# Matching a wanted minimum direct gap among crystals that contain silicon

My aim was a crystal with a minimum direct gap of 0.5 eV, within 0.1 eV, chosen from 10 crystals that contain silicon. I calculated each candidate's minimum direct gap in turn with G0W0@PBE in VASP. I used crystal structures that had already been relaxed with r2SCAN. For every candidate, the mean atomic mass is already known:

| candidate | structure | mean atomic mass (u) |
|---|---|---|
| TiSiC2 | P3m1 | 25 |
| SiSn | P-6m2 | 73 |
| SiGeO4 | P2_1 | 27 |
| NiSi3P4 | I-42m | 33 |
| VIrSi | half-Heusler | 90 |
| Si5Sn | P2_1/m | 43 |
| TiSi3O8 | P2/m | 22 |
| SiC2 | P3m1 | 17 |
| SiGe2SnO8 | P-1 | 35 |
| Mg2Si | antifluorite | 26 |

Earlier results offer a useful hint for crystals that contain silicon. Those with a higher mean atomic mass mostly have a smaller minimum direct gap, so I chose with that in mind. The first candidate is TiSi3O8, and its minimum direct gap comes out as 3.3 eV. The result is above the target, so I picked Si5Sn, whose mean atomic mass is higher at 43 u. It gives 0.8 eV. That is too high, so next comes a crystal with a higher mean atomic mass: SiSn, with 73 u. It gives 0.5 eV. This crystal fits the target of 0.5 eV, and I stopped there after three runs.